We search 12 crystals that contain copper for one with a minimum direct gap of 3.18 eV within 0.09 eV, calculating minimum direct gap with HSEsol in VASP for one candidate at a time. Geometries were taken from a preceding r2SCAN relaxation. Known values of mean atomic mass for all candidates are as follows.

| candidate | structure | mean atomic mass (u) |
|---|---|---|
| ZnCu2GeSe4 | I-42m | 72.6 |
| CdCu2SnTe4 | I-42m | 108.6 |
| ScCuNF | P3m1 | 35.4 |
| InCuSeS | Cc | 72.3 |
| CuI | zinc blende | 95.2 |
| CuBiSe2 | R-3m | 107.6 |
| CuAgS | Cmcm | 67.8 |
| K2CuSbCl6 | Fm-3m | 47.6 |
| BaCu2Se2 | I4/mmm | 84.5 |
| Cu2GeS3 | Cc | 49.3 |
| Cu7AuO4 | P2/m | 58.8 |
| TlCu7O4 | P2/m | 59.4 |

Candidates are ordered using a trend found earlier for crystals that contain copper, in which a higher mean atomic mass mostly goes with a smaller minimum direct gap. For K2CuSbCl6, the first candidate, the calculated minimum direct gap is 2.90 eV. The value falls short of the target. ScCuNF, whose mean atomic mass is lower at 35.4 u, is calculated next. It gives 3.18 eV. This crystal is therefore identified as the one sought, and no further candidates are examined.